**Volume per atom of SiO2 (rutile) versus isotropic strain: search for a target value**

The aim is to find the isotropic strain at which the volume per atom of SiO2 (rutile) reaches 7.58 Å³, within 0.02 Å³. Calculations with r2SCAN in the unnamed plane-wave code are used. Results can be obtained for -0.91, -0.62, 0, +0.92 and +1.9 %, but not for intermediate or other settings.

The run at 0 % comes first and gives 7.79 Å³. The result so far is too high. The search continues on the side indicated by the fact that a stretched lattice has more volume per atom, with -0.91 % giving 7.58 Å³. This is within tolerance of the target, 7.58 Å³, and the search ends after two runs.